Using PBEsol in CP2K, I look for the biaxial strain in the (001) plane at which CoNi2Ge6 (I4/mmm) reaches a strain normal to the plane of 1.175 %, within 0.100 %. I can run calculations only at the following settings: -1, -0.5, +0.5 and +1 %.

Starting at -0.5 %, I get 0.556 %. The value so far is too low. Since a crystal that is stretched in a plane usually gets thinner across it, I moved to -1 %, which gives 1.129 %. It matches the target of 1.175 % within the tolerance. Search complete.